Here we search for the biaxial strain in the (010) plane that gives WMo (Cmmm) a density of 14.38 g/cm³, to within 0.03 g/cm³. The calculations are done with PBE, using VASP. Before we look for an answer, keep in mind that calculations can only be run at a fixed set of settings, namely -2, -1, 0, +1 and +2 %.

As a starting point we choose 0 %, and the calculation gives 14.52 g/cm³. Let us use what we know from physics. The current value is too high, and stretching a crystal usually lowers its density. That points us toward +2 %, and the calculation gives 14.21 g/cm³.

A straight line through the last two runs reaches the target at about +0.9 %. The nearest setting available is +1 %, and it gives 14.37 g/cm³. This meets the target: at +1 %, the value is 14.37 g/cm³, close enough to 14.38 g/cm³. That took three runs.